We search for the strain along [0001] under uniaxial stress that sets the transverse strain of ZnO (wurtzite) to -0.68 % within 0.07 %. Each run uses PBEsol+D3 in SIESTA. Calculations are available only at -2, -1, +1 and +2 %.

At -1 %, the first calculation yields 0.32 %. The result to date is too high. The next step follows from the fact that a crystal that is stretched in one direction usually shrinks across it. Setting +2 % gives -0.68 %. The search is complete after two runs, as this result lies within the tolerance.